Pressure required for a target minimum direct gap in ZrHfSnO6 (P3m1)

Calculations with PBE, carried out in GPAW, were used to determine the pressure at which the minimum direct gap of ZrHfSnO6 (P3m1) equals 3.25 eV within 0.01 eV. Calculations are available only at the following settings: 0, 5, 10 and 15 GPa.

A first calculation at 0 GPa gives 3.04 eV.

A value that is too low at the outermost setting leaves only one direction open. This was the outcome of the first run, and the search continued with 10 GPa, which gave 3.21 eV.

Moving further in the same direction, the next run is made at 15 GPa. It gives 3.28 eV.

No setting meets the tolerance. The target of 3.25 eV lies between the results for the neighbouring settings 10 GPa and 15 GPa, but neither is close enough. The closer of the two is 15 GPa, with 3.28 eV. A straight line between the two results reaches the target at about 12.9 GPa.

For reference, every run described above is collected in the table below, in chronological order.

| pressure (GPa) | minimum direct gap (eV) |
|---|---|
| 0 | 3.04 |
| 10 | 3.21 |
| 15 | 3.28 |